Selecting one of the crystals of space group Pm that contain sulfur by its minimum direct gap

Which of 15 crystals of space group Pm that contain sulfur has a minimum direct gap of 0.867 eV, within 0.030 eV? The minimum direct gap is calculated for one candidate at a time with HSE06 in VASP. All calculations start from structures relaxed with rev-vdW-DF2.

Known beforehand is the mean atomic mass of every candidate:

| candidate | mean atomic mass (u) |
|---|---|
| Pb4Te2SeS | 149 |
| Mo4Te6SeS | 105 |
| Mo4Te5SeS2 | 97 |
| ZrSn3S8 | 59 |
| Pb8Se5S3 | 134 |
| W2Mo2Te6SeS | 120 |
| Sn4TeSe2S | 99 |
| Ge2Sn2Se3S | 81 |
| Ge4TeSeS2 | 70 |
| Ge4Se3S | 70 |
| Ge8Se7S | 73 |
| Ge4TeSe2S | 76 |
| Sn8Se7S | 96 |
| Sn4TeSeS2 | 93 |
| Ge3SnSe3S | 76 |

In crystals of space group Pm that contain sulfur, mean atomic mass and minimum direct gap mostly move in opposite directions, according to earlier results. So a higher mean atomic mass points to a smaller minimum direct gap. This guides the choice.

The search starts with ZrSn3S8. The result is 1.518 eV. Since this exceeds the target, the search moves to a higher mean atomic mass. W2Mo2Te6SeS has 120 u and gives 1.233 eV. That is too high. The next candidate has a higher mean atomic mass. It is Pb4Te2SeS, at 149 u, and it gives 0.865 eV. This is the crystal sought. The search took three runs.